### Selection of films that contain zinc by electron affinity

Which of 9 films that contain zinc has an electron affinity of 4.232 eV, within 0.040 eV? The electron affinity is calculated for one candidate at a time with PBEsol in VASP. Before these calculations, each structure had been relaxed with PBE. Earlier calculations provide these values of the band gap:

```json
[
  {"candidate": "Zn4CdTe5(100)", "crystal structure": "I-4m2", "film": "8.9 Å", "band gap (eV)": 1.53},
  {"candidate": "ZnHg4Se5(11-20)", "crystal structure": "R3m", "film": "8.7 Å", "band gap (eV)": 0.71},
  {"candidate": "ZnBe3TeSe2S(010)", "crystal structure": "Cm", "film": "3.8 Å", "band gap (eV)": 1.74},
  {"candidate": "Zn3Te2S(100)", "crystal structure": "I-4m2", "film": "4.2 Å", "band gap (eV)": 1.75},
  {"candidate": "MgZn3O4(10-10)", "crystal structure": "–", "film": "11 Å, Mg at the surface", "band gap (eV)": 1.18},
  {"candidate": "MgZnO2(010)", "crystal structure": "C2/m", "film": "7.6 Å", "band gap (eV)": 0.75},
  {"candidate": "MgZn2O3(010)", "crystal structure": "–", "film": "15 Å, Zn at the surface", "band gap (eV)": 1.50},
  {"candidate": "ZnSnAsP(11-20)", "crystal structure": "R3m", "film": "8.3 Å", "band gap (eV)": 0.34},
  {"candidate": "ZnO(10-10)", "crystal structure": "wurtzite", "film": "11.4 Å", "band gap (eV)": 0.85}
]
```

Earlier data on films that contain zinc link the band gap to the electron affinity. A larger band gap there mostly means a smaller electron affinity. This directs the search.

MgZn2O3(010) is calculated first. It gives 4.657 eV.

Above the target. The search turns to Zn3Te2S(100), whose band gap is 1.75 eV, a larger value. Its result is 3.538 eV.

A straight line through the last two results puts the target at a band gap of about 1.59 eV. Of the candidates left, Zn4CdTe5(100) comes nearest, with 1.53 eV. It gives 3.709 eV.

Search closed without a match after three runs. The results so far and the search rule put the wanted band gap between 1.50 eV and 1.53 eV. No untried candidate has a band gap in that interval. The closest result was that of MgZn2O3(010), at 4.657 eV.